For AlGaBN3 (P3m1), the pressure is sought at which a density of 4.64 g/cm³ is obtained, with a tolerance of 0.01 g/cm³. All runs were carried out with PBEsol in ABINIT 10.8.3. The settings accessible to the calculations are restricted to 0, 2.5, 5, 7.5 and 10 GPa.

At 0 GPa, a value of 4.45 g/cm³ is obtained. The last value was found to be too low. This points to the side of 2.5 GPa, because pressure raises the density, and a value of 4.50 g/cm³ was obtained with that setting. The last two runs define a straight line that meets the target near 9.5 GPa. The closest setting that can be used is 10 GPa, which gives 4.64 g/cm³. The target value, 4.64 g/cm³, is thus reached within the tolerance, and the search was stopped.